The task is to find which of 12 crystals that contain tin has a minimum direct gap of 1.160 eV, to within 0.090 eV. We work through the candidates one by one. The calculations use HSEsol in the unnamed plane-wave code. Before these calculations, the structures had been relaxed with a different method, rVV10.

We already know the mean atomic mass for all candidates. The table shows these values.

| candidate | mean atomic mass (u) |
|---|---|
| GeSnO4 (P-3m1) | 43 |
| TiSnSe2S2 (P3m1) | 65 |
| Ba2TiSnO6 (P4/mmm) | 54 |
| Sn4TeSeS2 (Pm) | 93 |
| Ca2TiSnO6 (P4mm) | 34 |
| CdSnO2 (P4/nmm) | 66 |
| TiSn3Se3S5 (P3m1) | 67 |
| BeSnS2 (P-6m2) | 48 |
| ZnSnO2 (P4/nmm) | 54 |
| TiSnPb2O6 (P4mm) | 68 |
| SnS2 (CdI2 type) | 61 |
| PtSn2Se3S3 (Cm) | 85 |

Among crystals that contain tin, a higher mean atomic mass mostly goes with a smaller minimum direct gap. This is known from earlier results. It guided my choice.

For PtSn2Se3S3, the first candidate, we get 1.562 eV. The result is above the target. The next candidate should have a higher mean atomic mass. We choose Sn4TeSeS2, at 93 u. It gives 1.148 eV. This is within the tolerance of the target. So this is the crystal we were looking for.